For WB (I4_1/amd), we look for the biaxial strain in the (001) plane that gives a strain normal to the plane of 0.742 % within 0.100 %, using r2SCAN calculations in VASP 6.6.1. Runs are possible only at -1.6, -0.8, +0.8 and +1.6 %, and the search therefore stays within this set.

Starting at +0.8 %, we find -0.612 %. So far the value is too low. We know that a crystal that is stretched in a plane usually gets thinner across it. The next run therefore uses -1.6 % and returns 1.460 %. A straight line through the two latest runs points to about -0.77 %. The closest available setting, -0.8 %, returns 0.693 %. That meets the tolerance, so no further run is needed.

All runs from this protocol appear below, in the order we carry them out.

```
strain (%)  normal strain (%)
0.8                    -0.612
-1.6                    1.460
-0.8                    0.693
```